Among 9 crystals of space group Pmmm, one with a volume per atom of 27.8 Å³ within 0.9 Å³ is sought. Each candidate is calculated separately using PBE in VASP. The mean atomic mass of each candidate is already known and is listed below.

| candidate | mean atomic mass (u) |
|---|---|
| TlO2 | 78.79 |
| Ti2RuGe5 | 69.99 |
| Mg5Te3 | 63.04 |
| LiCl | 21.20 |
| CsB5 | 31.16 |
| LiBe4 | 8.60 |
| Si2O | 24.06 |
| Zr2Pd2Se | 94.85 |
| RbPrSn | 115.03 |

Among crystals of space group Pmmm, a higher mean atomic mass has mostly gone together with a larger volume per atom in earlier results, and the choice was made accordingly.

The first calculation is for Si2O and gives 13.2 Å³.

Since the value is too low, the next candidate should have a higher mean atomic mass. Ti2RuGe5 (69.99 u) is chosen and gives 27.9 Å³.

The search ends here, as this crystal fits the target. In total, two runs were made.